Target: volume per atom of Na2MoO4 (spinel) equal to 13.859 Å³, tolerance 0.007 Å³. Variable: strain along [001] under uniaxial stress. Method: PET-OMat-S. Program: UPET. Runs are available only at the following settings: -1, -0.5, 0, +0.5 and +1 %.

Run 1, at 0 %: 13.930 Å³. As stretching a crystal usually gives it more volume, a value that is too high indicates on which side to continue. The next run uses -0.5 % and yields 13.895 Å³.

Assuming a linear dependence between the last two runs gives -1.01 %. The closest setting available, -1 %, yields 13.861 Å³. This meets the target within the tolerance, which concludes the search.